### Locating a given density of states near the Fermi level among crystals that contain tantalum

This entry documents a search among 11 crystals that contain tantalum for a density of states near the Fermi level of 0.41 states/eV per atom (tolerance 0.02 states/eV per atom), evaluating candidates individually with r2SCAN+rVV10 in VASP 6.6.1. Structural relaxation was carried out separately, with r2SCAN+D3(BJ), before the properties were computed. The following table gives the known mean atomic mass for all candidates.

<table>
<tr><th>candidate</th><th>structure</th><th>mean atomic mass (u)</th></tr>
<tr><td>TaSnSe2S2</td><td>Pm</td><td>87</td></tr>
<tr><td>TaTeS</td><td>R3m</td><td>114</td></tr>
<tr><td>TaMoTe2S2</td><td>P3m1</td><td>99</td></tr>
<tr><td>TaTlSe4</td><td>P-6m2</td><td>117</td></tr>
<tr><td>YTaSe4</td><td>P-6m2</td><td>98</td></tr>
<tr><td>TaMoSe4</td><td>Cm</td><td>99</td></tr>
<tr><td>TaReTe2S2</td><td>P3m1</td><td>114</td></tr>
<tr><td>ZrTaS4</td><td>P2/m</td><td>67</td></tr>
<tr><td>TaSnS4</td><td>P2/m</td><td>71</td></tr>
<tr><td>TaSe2</td><td>R-3m</td><td>113</td></tr>
<tr><td>TaWSe2S2</td><td>P3m1</td><td>98</td></tr>
</table>

Among crystals that contain tantalum, a higher mean atomic mass has mostly gone with a higher density of states near the Fermi level in earlier results, and the search uses this as a guide. The first candidate is TaReTe2S2, with a density of states near the Fermi level of 0.76 states/eV per atom. To bring the result down, a crystal with a lower mean atomic mass is chosen, namely TaSnSe2S2 at 87 u, and it yields 0.38 states/eV per atom. This result is too low. A crystal with a higher mean atomic mass is therefore next. This is TaWSe2S2, with a mean atomic mass of 98 u. It gives 0.40 states/eV per atom. The result is close enough to 0.41 states/eV per atom, so this is the crystal that was looked for. The search took three runs.